Crystals of space group P-43m: selection of a candidate by estimated Vickers hardness

Which of 10 crystals of space group P-43m has an estimated Vickers hardness of 12.05 GPa, to within 0.80 GPa? To answer this, candidates are calculated one after another with GFN1-xTB in tblite. Earlier calculations provide the mean nearest-neighbour distance for every candidate, as given in the following table.

```
candidate  mean nearest-neighbour distance (Å)
B4AsP3                                  1.9919
Si5Ge3                                  2.4372
AlB3P4                                  2.0862
Si3C5                                   1.7451
Si4Ge3C                                 2.2021
SiGe3C4                                 1.9568
B4As3P                                  2.0161
GeC7                                    1.6467
Si3Ge5                                  2.4731
Si4Ge3Sn                                2.4812
```

Since earlier results for crystals of space group P-43m show a lower estimated Vickers hardness mostly where the mean nearest-neighbour distance is larger, the candidates are chosen with this in view.

The first calculation, for Si3C5, gives 25.97 GPa. As the result exceeds the target, the next candidate should have a larger mean nearest-neighbour distance. AlB3P4, at 2.0862 Å, is chosen and yields 11.56 GPa. This crystal therefore meets the target of 12.05 GPa, and the search concludes after two runs.